### Screening crystals of space group P-6m2 that contain nitrogen by density

We search 9 crystals of space group P-6m2 that contain nitrogen for one with a density of 3.05 g/cm³, within 0.07 g/cm³, and calculate the density with rev-vdW-DF2 in Quantum ESPRESSO for one candidate at a time. For every candidate, the mean atomic mass is known in advance. The table lists it.

| candidate | mean atomic mass (u) |
|---|---|
| B6SbN5 | 21.4 |
| GaB5Sb3N3 | 44.3 |
| B3AsN2 | 22.6 |
| AlN | 20.5 |
| B3SbN4 | 26.3 |
| Al2B2PN3 | 18.6 |
| NiBN2 | 24.4 |
| InBPN | 42.7 |
| B4PN3 | 14.5 |

For crystals of space group P-6m2 that contain nitrogen, earlier results show that the density mostly rises with the mean atomic mass, with a higher mean atomic mass giving a higher density. This steers the search.

1. The first candidate is B4PN3, and its density comes out at 2.24 g/cm³.
2. The result is too low, so we move to a crystal with a higher mean atomic mass: NiBN2, with 24.4 u. It gives 3.60 g/cm³.
3. The linear estimate through the last two points is a mean atomic mass of 20.4 u. The nearest candidate still open is AlN, with 20.5 u. The result is 2.86 g/cm³.
4. By linear estimate from the last two results, the target lies near a mean atomic mass of 21.5 u. The closest remaining candidate, B6SbN5 at 21.4 u, gives 3.05 g/cm³.

This is the crystal in question, and the search ends after four runs.